### How the electron affinity of SiC (wurtzite) responds to thickness of a hydrogen-capped film with (10-10) faces

We seek the thickness of a hydrogen-capped film with (10-10) faces for which the electron affinity of SiC (wurtzite) equals 1.84 eV within 0.02 eV. The calculations are done with HSE06@PBE using GPAW. Structural relaxation was done separately, using PBEsol. The set of possible settings was limited to 8, 10.7, 13.3 and 16 Å.

At 13.3 Å, the calculation yields 1.95 eV. The value exceeds the target. A second run at 8 Å is needed to find the direction. It yields 1.62 eV. The results at 8 Å and 13.3 Å bracket the target. So 10.7 Å, which lies in between, is tried next. The result is 1.83 eV. This value meets the target of 1.84 eV within the tolerance. The search is complete.

The runs described above are summarised here in the order in which they were performed.

```
thickness (Å)  electron affinity (eV)
13.3                             1.95
8                                1.62
10.7                             1.83
```